**Li4HN (I4_1/a): finding the biaxial strain in the (100) plane that gives a target strain normal to the plane**

The question addressed by these MACE-MPA-0 calculations in MACE is at which biaxial strain in the (100) plane the strain normal to the plane of Li4HN (I4_1/a) equals 2.674 %, within a tolerance of 0.200 %. Only the settings -2, -1, +1 and +2 % were available for the runs.

The search begins at -1 %, with a result of 2.041 %.

At this point the result is too low. It is known that a crystal that is stretched in a plane usually gets thinner across it. This points the search toward -2 %, where the value is 2.601 %.

That value is close enough to the target of 2.674 %, and no further runs are needed.